The task is to identify, among 15 crystals that contain gallium, a crystal whose bulk modulus equals 221 GPa within 7 GPa. Calculations are performed with PBEsol in VASP 6.6.1 for one candidate at a time.

The starting point is the formation energy of the candidates, taken from earlier calculations and given in the following table.

| candidate | formation energy (eV/atom) |
|---|---|
| ScAlGa2N4 (Pm) | -1.073 |
| AlGaIn3P5 (Imm2) | -0.299 |
| Al2GaB3N6 (P3m1) | -0.917 |
| Ga4AsP3 (P-4m2) | -0.374 |
| ScGaIn2O6 (P-6m2) | -2.203 |
| AlGaS3 (R3c) | -0.834 |
| MgGa2O4 (spinel) | -2.248 |
| AlGaIn2Sb4 (P3m1) | -0.064 |
| AlGa5As4P2 (Pmm2) | -0.354 |
| GaInBiP (Pmm2) | -0.016 |
| Ga2O3 (R-3c) | -1.958 |
| Ga2AsP (R-3m) | -0.058 |
| Ga2InAs2P (I-4m2) | -0.267 |
| Ga2AsBr (Pmn2_1) | -0.247 |
| AlGa2In2As5 (R3m) | -0.263 |

Since earlier results for crystals that contain gallium show a lower bulk modulus mostly accompanying a higher formation energy, this relation serves as a guide in the search.

As the first candidate we take AlGaIn3P5. Its bulk modulus comes out at 74 GPa. This is too low, so the next candidate should have a lower formation energy. We choose Ga2O3, whose formation energy is -1.958 eV/atom, and obtain 219 GPa. This lies within the tolerance around the target of 221 GPa, so this crystal is the one sought, found after two runs.